Choosing the biaxial strain in the (10-10) plane that gives YScAl2O6 (P-3m1) a wanted mean nearest-neighbour distance

Using CHGNet 0.3.0 in the chgnet package, we look for the biaxial strain in the (10-10) plane that brings the mean nearest-neighbour distance of YScAl2O6 (P-3m1) to 1.947 Å, within 0.002 Å. Now, runs can be done at -2.4, -1.2, 0, +1.2 and +2.4 %, but not at any other setting.

The first run is at 0 %, and it comes out at 1.935 Å. The value so far is too low, and since stretching a crystal usually moves its atoms apart, the next setting to try is +1.2 %, which gives 1.940 Å. Following a straight line through the last two results lands us near +2.9 %. Running at the closest setting, +2.4 %, we get 1.946 Å. That is close enough, and with three runs made the search is finished.